We need the biaxial strain in the (001) plane that brings the band gap of Si3Ge3N8 (Pm) to 3.074 eV, within 0.010 eV. Runs are made with LDA in CP2K. All geometries come from a prior relaxation with PBE. We can run at -0.5, 0, +0.5 and +1 % and at no other setting.

Start at 0 %. Result: 3.225 eV. Above target. We try +0.5 % to learn which way to move. It gives 3.150 eV. A straight line through the last two runs reaches the target at about +1.01 %. The nearest available setting is +1 %. It gives 3.072 eV. The target was 3.074 eV. This result is within the tolerance, so the search stops.